### Finding the thickness of a film with (010) faces that gives TaWSi4 (Cmmm) a chosen mean nearest-neighbour distance

Let me now determine at which thickness of a film with (010) faces the mean nearest-neighbour distance of TaWSi4 (Cmmm) equals 2.5026 Å to within 0.0030 Å. I calculate it with r2SCAN, running the unnamed code. Keep in mind that the only settings I am able to compute are 4, 8, 11.9 and 15.9 Å.

Starting at 11.9 Å, I find 2.5560 Å. The result lies above the target, and a second run is needed to find the direction. At 8 Å it comes out at 2.5252 Å.

That moved in the right direction, though not far enough. The next run is at 4 Å, further on, and gives 2.5029 Å. That meets the target 2.5026 Å within the tolerance, and I stop.